This memo tracks a search on WMoSe4 (single layer). The biaxial strain in its plane is varied until the band gap is 1.484 eV within 0.010 eV. All runs use PBEsol in VASP 6.6.1. Runs are possible at 0, +1, +2 and +3 % only.

Start at 0 %. Result: 1.552 eV. The first run used a setting at the end of the range. Its result was too high. Only settings on one side remain. The next run uses +1 %. It gives 1.486 eV. Result accepted: +1 %, with 1.486 eV. Total: two runs.